Calculations with r2SCAN in VASP 6.6.1 were used to determine at which biaxial strain in the (001) plane the mean nearest-neighbour distance of CoNiAu2Sn4 (C2/m) comes to 2.552 Å, within 0.003 Å. Runs are available at -4.5, -3, -1.5 and 0 % and at no other settings, which means the setting in question can only be one of these.

The first run, at 0 %, gives 2.605 Å. It is known that stretching a crystal usually moves its atoms apart. With the current value too high, this pointed the search toward −1.5 %, and the run there gave 2.595 Å. The last step went in the right direction but not far enough, so the next run goes further, to −4.5 %, and gives 2.551 Å. This satisfies the tolerance, and the search is complete.

The following table gathers these runs, ordered as they were performed.

| strain (%) | mean nearest-neighbour distance (Å) |
|---|---|
| 0 | 2.605 |
| −1.5 | 2.595 |
| −4.5 | 2.551 |